We want the strain along [0001] under uniaxial stress at which Ti3Al2W3C4 (P3m1) has a transverse strain of 0.288 %, give or take 0.040 %. The runs below use PBEsol in VASP. Only the following settings are available for the runs: -1.6, -0.8, +0.8 and +1.6 %.

At +1.6 % the result is -0.385 %.

The value so far is too low. Since a crystal that is stretched in one direction usually shrinks across it, the next setting to try is -0.8 %, and that gives 0.209 %.

The last step helped but fell short, so the next run goes further, to -1.6 %. The result is 0.428 %.

Between -1.6 % and -0.8 % the result passes through 0.288 %, yet both land outside the tolerance. There is no setting in between to try. Of the two, -0.8 % comes closer, giving 0.209 %. Interpolating linearly, the target would be reached at roughly -1.09 %.